Calculations with LDA in VASP are run on one candidate at a time to find which of 9 crystals of space group R-3m has an elastic constant C12 of 51 GPa, within 3 GPa.

Below is the volume per atom of each candidate, taken from earlier calculations.

| candidate | volume per atom (Å³) |
|---|---|
| NaPF4 | 11.2 |
| Si3Ge | 20.3 |
| NaBiF4 | 14.1 |
| NaYSe2 | 24.0 |
| SiGe | 20.9 |
| NaAsF4 | 11.9 |
| ZnGeN2 | 9.3 |
| NaSbF4 | 13.4 |
| LiAlTe2 | 23.1 |

Earlier results suggest that, within crystals of space group R-3m, the elastic constant C12 is mostly lower where the volume per atom is larger. This informs the next choice.

1. Candidate one is NaBiF4: 58 GPa.
2. As the value is above the target, Si3Ge is chosen next for its larger volume per atom of 20.3 Å³. It yields 51 GPa.

That matches the target of 51 GPa within the tolerance, so this is the crystal looked for, found after two runs.